The aim of this search is to find the biaxial strain in the (10-10) plane at which the maximum zone-centre phonon frequency without LO shift of Ti (hcp) reaches 223 cm⁻¹, within 4 cm⁻¹. The question is answered with PBEsol calculations in the unnamed code. It should be kept in mind that the runs are restricted to the settings -2.4, -1.2, 0, +1.2 and +2.4 %.

At 0 %, the first run gives a value of 193 cm⁻¹.

The value lies below the target. Since one run alone does not indicate the direction to take, a second calculation is done at −1.2 %, which gives 210 cm⁻¹.

The last two runs define a straight line that crosses the target at about −2.1 %. Of the available settings, −2.4 % is closest, and it yields 225 cm⁻¹.

This result lies close enough to the target, so no further runs are needed.

The runs discussed so far are summarised in the table below, which keeps the order in which they were performed.

| strain (%) | max. phonon at Γ, no LO shift (cm⁻¹) |
|---|---|
| 0 | 193 |
| −1.2 | 210 |
| −2.4 | 225 |